Selecting from crystals that contain tantalum a crystal of given Debye temperature

Which of 13 crystals that contain tantalum attains a Debye temperature of 758.3 K, within a tolerance of 10.0 K? Candidates are calculated in turn, at the PET-OMat-S level in UPET. The table below lists the mean nearest-neighbour distance of each candidate, taken from calculations carried out previously.

```
candidate    structure  mean nearest-neighbour distance (Å)
TiTaAl2           Pmmm                                 2.82
TiTa2NbO8         Cmm2                                 2.00
TaCr4C5           R-3m                                 2.07
TaSi7C8           P3m1                                 1.91
Ta3WN4           P-6m2                                 2.22
TaB2              R-3m                                 1.96
Ti2TaSiC4         P3m1                                 1.99
HfTa2N3          P-3m1                                 2.22
Ta2Re3            R-3m                                 2.74
Ti2TaAl12Mo     P4/mmm                                 2.71
TaIrO4            Pmmm                                 2.01
Ta3Si5Ge            C2                                 2.59
TaNb2Co3            Cm                                 2.53
```

Which candidate to try is decided with reference to crystals that contain tantalum, for which earlier work shows that a larger mean nearest-neighbour distance is mostly accompanied by a lower Debye temperature.

First in line is Ta3Si5Ge, with a calculated Debye temperature of 487.0 K.

Being too low, the result points towards a smaller mean nearest-neighbour distance. The choice falls on TaB2 (1.96 Å), which gives 638.7 K.

To raise the result, a candidate with a smaller mean nearest-neighbour distance is needed, and TaSi7C8 (1.91 Å) is calculated next, giving 758.6 K.

As the value lies within the tolerance of the target, this crystal is the one sought, found after three runs.